Finding a crystal with the wanted band gap among crystals of three elements

The target was a band gap of 5.01 eV, within 0.06 eV, and the candidates were 12 crystals of three elements. I calculated them one at a time with PBE+D3(BJ) in GPAW 26.7.0. Before these runs, the structures had already been relaxed with PBE. Here is the mean atomic mass for each candidate, which was known beforehand.

```
candidate          mean atomic mass (u)
Na5In3O4 (I4/mmm)                  43.6
Ga2AsP (Pmn2_1)                    61.3
Sn2SeS3 (Ima2)                     68.8
LaSn2Pb (P4/mmm)                  145.9
GaInAs2 (P-4m2)                    83.6
CdSnP2 (I-42d)                     73.3
Al2AsP (R3m)                       40.0
In2CdSe4 (Ama2)                    94.0
InBiO2 (P6_3/mmc)                  88.9
Al8SbP7 (Cm)                       34.7
Ca3CdF8 (Cmmm)                     32.1
Cu9Ag3Sn4 (Pm)                     85.6
```

For crystals of three elements, a higher mean atomic mass had mostly gone with a smaller band gap in earlier results. I chose candidates with that in mind. First I calculated Sn2SeS3. Its band gap was 0.82 eV. That was too low, so I took a crystal with a lower mean atomic mass next: Ca3CdF8, with a mean atomic mass of 32.1 u. It gave 5.03 eV. That matched the target of 5.01 eV within the tolerance, which made this crystal the answer.